## A crystal with the wanted maximum atomic spin moment among crystals that contain manganese

Which of 10 crystals that contain manganese reaches a maximum atomic spin moment of 2.609 μB, within 0.050 μB? We compute candidates one by one using LDA in FLEUR. Before these calculations, another method, PBE, relaxes the crystal structures. Earlier calculations supply the density of states near the Fermi level of the candidates. They appear in the following table.

```
candidate,structure,DOS within 0.2 eV of the Fermi level (states/eV per atom)
Mn3Fe3Pt2,P-4m2,1.872
MnCoNi6,P4/mmm,1.313
MnFe2,Cmmm,1.330
MnAs,NiAs type,0.817
MnCoNiPd,Pmmm,1.405
Mn2CoSnO6,R3,0.462
Mn3CdTe4,P-3m1,0.789
MnGaPt,P6_3/mmc,0.663
TiMnCo2,Heusler,0.553
MnFeNi3Pd3,P-4m2,0.785
```

For crystals that contain manganese, earlier results link a higher density of states near the Fermi level to a smaller maximum atomic spin moment in most cases. That guides which candidate comes next.

Starting candidate TiMnCo2. Result: 2.902 μB. Above target, so a higher density of states near the Fermi level is next: Mn3CdTe4 (0.789 states/eV per atom) gives 3.789 μB. Mn3CdTe4 goes the wrong way despite its density of states near the Fermi level. The density of states near the Fermi level alone does not decide the outcome, and the search goes on. Since the value is too high, we try Mn3Fe3Pt2, which has a higher density of states near the Fermi level (1.872 states/eV per atom). Result: 2.549 μB. Too low. We pick MnFe2 with a lower density of states near the Fermi level of 1.330 states/eV per atom and obtain 2.159 μB. MnFe2 breaks the expected trend and moves the value away from the target. We note that the density of states near the Fermi level is not everything and continue. We need a higher value and turn to MnAs, with a lower density of states near the Fermi level of 0.817 states/eV per atom. It returns 2.584 μB. This is the crystal we want, and the search ends.